### Matching a required density within a set of crystals of space group R-3c that contain oxygen

Which of 13 crystals of space group R-3c that contain oxygen has a density of 4.612 g/cm³, within 0.100 g/cm³? This was determined by calculating the density of one candidate at a time in the unnamed code with r2SCAN. For each candidate, the mean atomic mass is already available:

| candidate | mean atomic mass (u) |
|---|---|
| TaCuO3 | 58.5 |
| LaRhO3 | 58.0 |
| LiNbO3 | 29.6 |
| YGaO3 | 41.3 |
| Zr3O | 72.4 |
| BaSnO3 | 60.8 |
| AlBiO3 | 56.8 |
| ScBiO3 | 60.4 |
| ScInO3 | 41.6 |
| La2O3 | 65.2 |
| Gd2O3 | 72.5 |
| LuScO3 | 53.6 |
| SrSnO3 | 50.9 |

The choice was guided by a trend seen in earlier results for crystals of space group R-3c that contain oxygen: a higher mean atomic mass mostly comes with a higher density.

For TaCuO3, taken as the first candidate, 8.829 g/cm³ is obtained.

Too high a value is obtained, so the search moves to a lower mean atomic mass. LiNbO3, at 29.6 u, gives 4.622 g/cm³.

This crystal meets the tolerance and is the one that was looked for.